Looking for a work function of 4.16 eV within 0.05 eV among 12 films that contain niobium, calculating one candidate at a time with PBE in GPAW. Each candidate's mean nearest-neighbour distance is known from previous calculations and listed below.

```
candidate,crystal structure,film,mean nearest-neighbour distance (Å)
TaNbSi(11-20),P3m1,5.0 Å,2.498
NbW2Si6(001),C2/m,13.5 Å,2.566
Nb3Te4(0001),P6_3/m,5.5 Å,2.736
TaNbGa6(110),Cmme,4.6 Å,2.597
NbWMo(001),Cmcm,11.4 Å,2.717
TaNbC2(110),P4/mmm,6.7 Å,2.164
NbVC2(10-10),R-3m,3.5 Å,2.037
NbB(001),–,"8 Å, Nb at the surface",2.065
Ta2NbC3(110),I4/mmm,4.5 Å,2.149
NbMoC2(001),–,"9 Å, Mo at the surface",2.135
TiNb3Mn2(0001),–,"11 Å, Ti at the surface",2.635
TaNb2C3(10-10),P-3m1,5.5 Å,2.053
```

Among films that contain niobium, a larger mean nearest-neighbour distance mostly goes with a larger work function in earlier results. We use that to guide the choice.

1. The first run is Nb3Te4(0001), giving 4.46 eV.
2. Since the value exceeds the target, the next candidate is NbW2Si6(001), whose mean nearest-neighbour distance is smaller at 2.566 Å. Its result is 4.23 eV.
3. A straight line through the last two results puts the target at a mean nearest-neighbour distance of about 2.514 Å. Of those left, TaNbSi(11-20) (2.498 Å) is closest, and it gives 4.14 eV.

This one fits 4.16 eV within the tolerance, so the search ends here after three runs.